The thickness of a film with (11-20) faces at which KCaCO3F (P-6m2) attains a prescribed ionisation energy

The ionisation energy of KCaCO3F (P-6m2) is to be brought to 5.71 eV, within 0.01 eV, by choosing the thickness of a film with (11-20) faces. Calculations use LDA in SIESTA 5.4.2. All crystal structures had previously been relaxed using PBE. Only the settings 5.2, 7.7, 10.3 and 12.9 Å are available for calculation.

A first calculation at 10.3 Å gives 5.81 eV. The result is above the target. A second run at 7.7 Å is needed to find the direction. It gives 5.79 eV. The direction was right, but the step was short. At 5.2 Å, further on, the result is 5.71 eV. The deviation from 5.71 eV is within the tolerance. In total, the search took three runs.